The aim is to find, among 11 crystals that contain gallium, one with an effective electron mass of 0.11 mₑ, within 0.02 mₑ. Candidates are calculated one after the other with SCAN in VASP. Earlier calculations give the band gap of each candidate:

```
candidate           band gap (eV)
Al2GaInO6 (P-3m1)            3.38
AlGaInAs3 (P3m1)             0.40
YScGa2N4 (I-4)               2.87
GaAgHg2S4 (Pmn2_1)           0.51
Al3Ga2In3N8 (Pm)             1.50
Al3GaInP5 (R3m)              1.44
Sc3Al2GaN6 (Cm)              2.69
NaGa2AgTe4 (I-4)             0.96
Al3GaSb4 (P-4m2)             0.97
Sc3Al3Ga2N8 (Pm)             3.22
GaN (zinc blende)            2.03
```

The choice of the next candidate follows a trend from earlier results for crystals that contain gallium: where the band gap is larger, the effective electron mass is mostly larger as well.

Run 1: Al3GaSb4, with an effective electron mass of 0.15 mₑ.

The result exceeds the target. Next comes NaGa2AgTe4, whose band gap is smaller at 0.96 eV. Result: 0.11 mₑ.

This matches 0.11 mₑ within the tolerance. The search ends here.